A search of crystals of space group C2 for a target formation energy

Here we search 10 crystals of space group C2 for one with a formation energy of -0.7197 eV/atom, accepting a deviation of 0.1000 eV/atom. The calculations, made one candidate at a time, use PBEsol in the unnamed code. The following table gives the volume per atom for every candidate. These values were obtained in earlier calculations.

| candidate | volume per atom (Å³) |
|---|---|
| Al4GaIn5Sb8As2 | 30.3 |
| Sn9Pb | 27.3 |
| Si9Pb | 16.6 |
| LaYGe2O7 | 14.7 |
| Ga2Ag2TeSe3 | 25.6 |
| Li4TiCO6 | 9.9 |
| AlGaCu2Se2O2 | 15.7 |
| Li4VCO6 | 9.6 |
| Ge9Pb | 19.7 |
| ZnCd2S3 | 22.7 |

Within crystals of space group C2, earlier results show that the formation energy is mostly higher when the volume per atom is larger. This observation guides the choice that follows.

Our starting candidate is LaYGe2O7, whose formation energy is found to be -2.6421 eV/atom.

We are below the target, so we look for a larger volume per atom. The choice falls on Sn9Pb, with 27.3 Å³, which gives -0.0132 eV/atom.

From a straight line through the last two results we estimate a volume per atom of about 23.9 Å³. The best match among the remaining crystals is ZnCd2S3 (22.7 Å³), for which we find -0.6975 eV/atom.

This crystal meets the target within the tolerance, which concludes the search.